# Matching the lattice parameter a of GeSn3O8 (P2/m) to a goal through the share of Sn replaced by Zr

The question here is at which share of Sn replaced by Zr the lattice parameter a of GeSn3O8 (P2/m) reaches 4.731 Å, within 0.003 Å. We answer it with rigid-ion Morse calculations in LAMMPS. The available settings are limited to 0, 33.3, 66.7 and 100 %.

Starting at 33.3 %, the result is 4.688 Å. Since the value is too low and one run shows no direction, we add a run at 66.7 %. It comes out at 4.713 Å. The last two runs, joined by a straight line, put the target at roughly 91 %. At 100 %, the closest setting to that, the result is 4.731 Å. The result is close enough to the target, so we are done after three runs.